We look for a crystal with a maximum zone-centre phonon frequency without LO shift of 1048.25 cm⁻¹, allowing 100.00 cm⁻¹, among 15 crystals of space group Pm that contain oxygen. One candidate at a time is calculated with PBEsol in VASP. Values of the mean nearest-neighbour distance for all candidates, known from earlier calculations, are given here.

```
candidate  mean nearest-neighbour distance (Å)
RbNaH2O2                                1.4843
Mg2ZnCdO4                               1.9896
MgBe3O4                                 1.6678
MgZnO2                                  1.9701
Ta3VO10                                 1.8931
WSnO5                                   1.8977
ZrSnPb2O6                               2.1012
HfMoO5                                  1.8775
CsNaH2O2                                1.5028
Be3CdO4                                 1.6601
Ag2H2SeO                                1.5657
CrCuSO                                  2.0322
ZrMoO5                                  1.8802
CsLiH2O2                                1.4481
KNaH2O2                                 1.4608
```

To choose among the candidates, we use what earlier results for crystals of space group Pm that contain oxygen show: a larger mean nearest-neighbour distance mostly comes with a lower maximum zone-centre phonon frequency without LO shift.

For KNaH2O2, the first candidate, the calculated maximum zone-centre phonon frequency without LO shift is 3693.23 cm⁻¹. Because this is too high, we try Ta3VO10, which has a larger mean nearest-neighbour distance (1.8931 Å), and obtain 989.50 cm⁻¹. With this result the search is complete, and this is the crystal that was looked for.